**Controlling the minimum direct gap of V2Zn2O7 (C2/m) with the biaxial strain in the (001) plane**

We want to find the biaxial strain in the (001) plane at which the minimum direct gap of V2Zn2O7 (C2/m) reaches 2.54 eV, within 0.01 eV. To answer this, we run v2-sregTM calculations in VASP. The crystal structures were not relaxed with the same method. That step had already been done with HSE06. We are restricted here to a fixed set of settings, namely -4.5, -3, -1.5 and 0 %.

Our starting point is 0 %. There the result is 2.76 eV.
Too high at the first, end-of-range setting. That leaves settings on one side only. The next, -1.5 %, gives 2.70 eV.
By a linear estimate through the last two runs, the target lies near -5.5 %. The run at -4.5 %, the nearest available setting, gives 2.54 eV.
With this, the target of 2.54 eV is met within the tolerance, and we stop.